**On the biaxial strain in the (001) plane needed for a given strain normal to the plane in Ta (bcc)**

The question here is the biaxial strain in the (001) plane at which Ta (bcc) attains a strain normal to the plane of -0.87 %, within 0.20 %, and it is answered by calculations with PBEsol in the unnamed plane-wave code. Runs could be performed at -1.5, -0.75, +0.75 and +1.5 % and at no other settings.

The first run, at +1.5 %, gives -1.76 %.

Here the value was too low, and a crystal that is stretched in a plane usually gets thinner across it. The next setting chosen on that basis was -0.75 %, giving 0.93 %.

On a straight line through the two latest results, the target falls at about +0.76 %, and the run at +0.75 %, the nearest available setting, gives -0.89 %.

That result is within the tolerance, and no further runs were needed.